Picking one of the gallium-doped crystals that contain arsenic by its substitution energy

The goal is to find which of 9 gallium-doped crystals that contain arsenic has a substitution energy of -0.136 eV, within 0.030 eV. The substitution energy is calculated with PBEsol in VASP, one candidate at a time. Earlier calculations give the change in volume per atom for every candidate. We collect them in the following table.

| candidate | crystal structure | defect | change in volume (%) |
|---|---|---|---|
| In2AsP | R3m | Ga-doped, cell of 28 atoms | -1.69 |
| BeGeAs2 | R3m | Ga-doped, cell of 28 atoms | -0.13 |
| Al2SbAs | C222 | Ga-doped, cell of 24 atoms | -0.13 |
| In2SbAs | R3m | Ga-doped, cell of 28 atoms | -1.20 |
| ZnSiAsP | Cc | Ga-doped, cell of 32 atoms | 0.56 |
| Al4As3P | R3m | Ga-doped, +3% biaxial strain in the (0001) plane, cell of 32 atoms | -0.02 |
| Al2In3As4P | R3m | Ga-doped, cell of 30 atoms | -0.01 |
| Mg2HfSiAs4 | I-4 | Ga-doped, cell of 32 atoms | 0.62 |
| Ti4AlAsC2 | P-6m2 | Ga-doped, cell of 32 atoms | -0.27 |

We use a trend to guide the search. For gallium-doped crystals that contain arsenic, earlier results link a larger change in volume per atom to a higher substitution energy in most cases.

First, Ga-doped Al2SbAs is calculated. The result is 0.137 eV. Since the value is too high, the search moves to a smaller change in volume per atom. The next candidate is Ga-doped In2SbAs, with -1.20 %. It gives 0.086 eV. The last result is above the target. So I looked for a smaller change in volume per atom. Ga-doped In2AsP has a change in volume per atom of -1.69 % and gives -0.290 eV. After three runs, no matching crystal was found. The search rule and the earlier results set the expected change in volume per atom between -1.69 % and -1.20 %. However, no untried candidate has a change in volume per atom in this interval. The nearest result belongs to Ga-doped In2AsP, with a value of -0.290 eV.